## Which biaxial strain in the (111) plane gives NbC (rock salt) the wanted volume per atom

This search looks for the biaxial strain in the (111) plane at which the volume per atom of NbC (rock salt) comes to 11.13 Å³, within 0.02 Å³, using PBEsol in the unnamed plane-wave code. We can run calculations only at -0.8, 0, +0.8 and +1.6 %.

At -0.8 %, the first calculation yields 10.90 Å³. The value so far is too low. Since stretching a crystal usually gives it more volume, the search moves to 0 %, which gives 11.01 Å³. A linear estimate from the last two runs puts the target near +0.87 %. We run at +0.8 %, the closest available setting, and obtain 11.12 Å³. The target of 11.13 Å³ is met within the tolerance, so no further run is needed.